Here is the question. At which biaxial strain in the (100) plane does the density of TaWMo2P4 (Cm) reach 9.8 g/cm³, within 0.1 g/cm³? We answer it with PBE calculations in VASP. Nothing between the listed points is computed. The available settings are -2, -1, 0, +1 and +2 %.

The search begins at 0 %, which gives 9.5 g/cm³.
Right now we are too low. From physics, stretching a crystal usually lowers its density. So the next run should use -1 %. That run gives 9.6 g/cm³.
From a straight line through the last two runs, the target sits at roughly -3.0 %. Running at -2 %, the closest option, gives 9.8 g/cm³.
This meets the target 9.8 g/cm³ within the tolerance. No more runs are needed.